**Searching among crystals that contain titanium for a wanted density**

The goal is to find which of 13 crystals that contain titanium has a density of 4.5 g/cm³, within 0.2 g/cm³. The density is calculated with r2SCAN+rVV10 in the unnamed plane-wave code, one candidate at a time.

The following table gives the mean atomic mass of each candidate, which is already known.

| candidate | structure | mean atomic mass (u) |
|---|---|---|
| ScTi2BiO6 | R3 | 44.6 |
| ZrTi3O8 | Cmmm | 30.2 |
| TiTaAg2 | P2/m | 111.1 |
| TiNiSi4 | R-3m | 36.5 |
| TiO2 | Pbcn | 26.6 |
| ZrTiS4 | P2_12_12 | 44.6 |
| TiSiGe | F222 | 49.5 |
| SrLaTi2O6 | I-42m | 41.8 |
| TiRuGe | P-62m | 73.9 |
| HfTiSi | P-62m | 84.8 |
| TiTa2SnO8 | I-42m | 54.7 |
| TiPdSi | P-62m | 60.8 |
| TiTaC2 | Pmmn | 63.2 |

The choice of candidate follows earlier results. For crystals that contain titanium, the mean atomic mass and the density mostly rise together. The first crystal to be calculated is HfTiSi. It gives 8.3 g/cm³. The value lies above the target. A crystal with a lower mean atomic mass is therefore next. This is ScTi2BiO6, at 44.6 u. The result is 6.3 g/cm³. Since the value is too high, the search moves to a lower mean atomic mass. The next candidate is TiO2, with 26.6 u. It gives 4.4 g/cm³. The target of 4.5 g/cm³ is met within the tolerance. The search over crystals took three runs.